The question was which of 12 crystals of space group R-3c that contain oxygen had a band gap of 1.3 eV, within 0.2 eV. The band gap was calculated for one candidate at a time with PBEsol in GPAW 26.7.0. The crystal structures had been relaxed with PBE before these calculations.

The following table gives the known mean atomic mass of each candidate.

\begin{tabular}{lr}
\hline
candidate & mean atomic mass (u) \\
\hline
CuBiO3 & 64.10 \\
LaCrO3 & 47.78 \\
LiTaO3 & 47.18 \\
CaCO3 & 20.02 \\
LiNO3 & 13.79 \\
CoCO3 & 23.79 \\
Sr3CaPtO6 & 54.00 \\
Tl2O3 & 91.35 \\
Y2O3 & 45.16 \\
LiNbO3 & 29.57 \\
Sc2O3 & 27.58 \\
LuBO3 & 46.76 \\
\hline
\end{tabular}

For crystals of space group R-3c that contain oxygen, earlier results indicated that the band gap was mostly smaller where the mean atomic mass was higher. This rule guided the search.

Y2O3 was calculated first. Its band gap was 4.4 eV.

The value lay above the target, so Tl2O3, with a higher mean atomic mass (91.35 u), followed. It gave 0.0 eV.

To raise the value, CuBiO3 was calculated next, its mean atomic mass being 64.10 u and thus lower. The result was 0.0 eV.

The value lay below the target, so LaCrO3, with a lower mean atomic mass (47.78 u), followed. It gave 1.3 eV.

The crystal therefore met the requirement, and the search stopped here.